At which share of Y replaced by Sc does the volume per atom of YCu (CsCl type) reach 18.812 Å³? We allow a tolerance of 0.200 Å³ and find the answer with PET-MAD-S 1.6 calculations in UPET 0.3.1. It helps to know from the start that runs are possible only at 0, 25, 50, 75 and 100 % and at no setting in between.

The first run, at 100 %, gives 17.053 Å³. A value that is too low at an extreme setting narrows the search a good deal: only the settings on one side are left. Following this, we move on to 50 %. The calculation gives 18.904 Å³. We have reached 18.812 Å³ within the tolerance, and the search ends here.